Reaching a target Poisson's ratio in ZnSe (zinc blende) by varying the share of Zn replaced by Mg

The question addressed by these PET-OMAD-S calculations in UPET 0.3.1 is at which share of Zn replaced by Mg the Poisson's ratio of ZnSe (zinc blende) equals 0.3467, within a tolerance of 0.0040. Runs can be performed at 0, 25, 50, 75 and 100 %, and at no settings in between.

We start at 0 %, where the calculation yields 0.3053. The opening run sat at one end of the available settings, and the value it produced was too low. The remaining candidates all lie on one side, so 25 % comes next. Its result is 0.3192.

From the last two runs, a linear estimate puts the target at about 74 %. The closest setting available is 75 %, and there the result is 0.3580. A linear estimate from the last two results places the target near 60 %, so the next run is at 50 %, the closest available setting. It yields 0.3390. Both neighbouring settings, 50 % and 75 %, miss the tolerance, although the target of 0.3467 lies between their results. The search therefore reports 50 % as the closest, with 0.3390. Interpolating linearly between the two results gives an estimate of about 60 %.